Which of these 8 films that contain iodine reaches an electron affinity of 3.8 eV, within 0.1 eV? We find out by running PBE0@PBE in GPAW on one candidate after another. The structures used here had already been relaxed with PBEsol. The table lists the band gap of each candidate, as known from earlier calculations.

| candidate | crystal structure | film | band gap (eV) |
|---|---|---|---|
| CsI3(010) | Pnma | 10.2 Å | 3.361 |
| AgAuI2(11-20) | R3m | 4.6 Å | 3.257 |
| CsI(110) | CsCl type | 15.9 Å | 5.170 |
| Cs3I2Br(100) | Cmmm | 6.3 Å | 5.036 |
| InI(010) | Cmcm | 6.2 Å | 3.256 |
| Zn2PI(11-20) | P3m1 | 4.0 Å | 4.438 |
| AgI(110) | rock salt | 12.7 Å | 2.587 |
| Cd2PI(11-20) | P3m1 | 6.5 Å | 2.977 |

For films that contain iodine, earlier results suggest a simple rule: a larger band gap mostly means a smaller electron affinity. We follow it here.

The first candidate is Cd2PI(11-20), and its electron affinity comes out as 3.2 eV. Too low, so we move to a smaller band gap and try AgI(110) (2.587 eV), which gives 3.7 eV. Close enough to 3.8 eV. This crystal is the one we were after.